## Search among magnesium-doped crystals for a given change in volume per atom

Calculations with HSE06 in the unnamed code were made for one candidate after another, to find among 11 magnesium-doped crystals one with a change in volume per atom of 0.6 % within 0.1 %. The distance to the site's neighbours of each candidate was known from earlier calculations and is listed in the table below.

| candidate | crystal structure | defect | mean distance to neighbours (Å) |
|---|---|---|---|
| TiC | rock salt | Mg-doped, cell of 54 atoms | 2.2296 |
| InRh | CsCl type | Mg-doped, cell of 32 atoms | 2.7754 |
| TiSi2 | Fddd | Mg-doped, cell of 36 atoms | 2.7532 |
| AgPtBi2 | P-3m1 | Mg-doped, cell of 36 atoms | 2.8707 |
| LaBi2IO4 | P4/mmm | Mg-doped, cell of 32 atoms | 2.0729 |
| PbTe | rock salt | Mg-doped, cell of 32 atoms | 3.0939 |
| BaSi2 | Pnma | Mg-doped, cell of 24 atoms | 2.6824 |
| PbS | rock salt | Mg-doped, cell of 32 atoms | 2.7690 |
| LiO | P6_3/mmc | Mg-doped, cell of 32 atoms | 1.9940 |
| ZnTe | wurtzite | Mg-doped, cell of 36 atoms | 2.7644 |
| Cu2ZnSnSe4 | I-42m | Mg-doped, cell of 40 atoms | 2.5593 |

For magnesium-doped crystals, earlier results showed that the change in volume per atom was mostly smaller where the distance to the site's neighbours was larger. The search made use of this.

Calculation began with Mg-doped PbTe, whose change in volume per atom came out at -1.4 %. A result that low called for a smaller distance to the site's neighbours. The next candidate, Mg-doped BaSi2, with a distance to the site's neighbours of 2.6824 Å, gave 0.6 %. This crystal was the one sought, and no further candidates were examined.